Which of 12 crystals that contain niobium has a density of 10.00 g/cm³, within 0.30 g/cm³? To answer this, the density is calculated for one candidate at a time with PBEsol in Quantum ESPRESSO. The mean atomic mass of each candidate is already known and is listed below.

| candidate | structure | mean atomic mass (u) |
|---|---|---|
| TiNbV2S8 | Pm | 41.59 |
| NbS | zinc blende | 62.48 |
| Nb6GaSn | Pm-3 | 93.23 |
| Nb2CN | Pmmn | 52.96 |
| NbAl3 | I4/mmm | 43.46 |
| NbAlPb2O6 | Pmm2 | 63.03 |
| Ta3NbC4 | P2/c | 85.47 |
| Zr3Nb3Hg2 | P321 | 119.20 |
| NbCo10Mo | R-3 | 64.85 |
| TiNbPb2O6 | I4mm | 65.12 |
| Ti2Ta2NbC5 | R3m | 61.06 |
| Ta5NbN6 | R3 | 90.14 |

In earlier results for crystals that contain niobium, a higher density was mostly found where the mean atomic mass was higher. This relation, limited to crystals that contain niobium, is used to select candidates. The first calculation, for Nb6GaSn, yields 8.86 g/cm³. Since the result falls short of the target, Zr3Nb3Hg2 is chosen next for its higher mean atomic mass of 119.20 u. Its value is 10.19 g/cm³. The search therefore ends here, after two runs, with this crystal as the answer.